### Searching crystals that contain bismuth for a target band gap

The target is a band gap of 2.092 eV, with a tolerance of 0.080 eV, among 11 crystals that contain bismuth. Each candidate is calculated in turn with PW91 in FLEUR. Before these calculations, the crystal structures had been relaxed with PBE.

The mean atomic mass is already known for every candidate and is listed below.

```
candidate           structure  mean atomic mass (u)
TlBiTe2                  R-3m                 167.1
Zn4Bi2S                P4/mmm                 101.6
LuAl2BiO6                 R32                  53.4
Li3Bi                P6_3/mmc                  57.4
Sn2BiSbO7                Imma                  61.8
TiBiO3       cubic perovskite                  61.0
Ca2Mg4Bi3As                Cm                  87.9
Bi4PBrO4                 C2/m                 101.1
Li2BiSbTe4               Pmma                 106.9
SrAg4Bi2                 R-3m                 133.9
SrAgBi               P6_3/mmc                 134.8
```

For crystals that contain bismuth, earlier results suggest that the band gap is mostly smaller where the mean atomic mass is higher. Candidates are chosen with this in mind.

For Zn4Bi2S, the first candidate, the result is 0.000 eV. Too low. The search turns to LuAl2BiO6, whose mean atomic mass of 53.4 u is lower, and finds 2.619 eV. A linear estimate from the last two results gives a mean atomic mass of about 63.1 u. With 61.8 u, Sn2BiSbO7 is the closest of the remaining crystals, and it yields 2.045 eV. This is the crystal that was looked for, so the search ends here.